Calculations with PBEsol in VASP were used to establish the shear strain between [001] and [010] at which KLaTi2O6 (Pmm2) attained a mean nearest-neighbour distance of 2.0838 Å, with a tolerance of 0.0008 Å. The grid of settings comprised 0, +1.8, +3.6 and +5.4 % only.

The search began at 0 %, where the value was 2.0875 Å. The starting run was made at the end of the available range, and its value was too high. Only settings on one side were left, and +1.8 % was tried next. It gave 2.0856 Å. A linear estimate from the last two runs placed the target near +3.5 %, so the next run was made at +3.6 %, the closest available setting. It gave 2.0817 Å. Between +1.8 % and +3.6 %, two adjacent settings, the results enclosed the target of 2.0838 Å, but neither came within the tolerance. The closer of the two was +1.8 %, which gave 2.0856 Å. By linear interpolation, the target would be reached at about +2.6 %.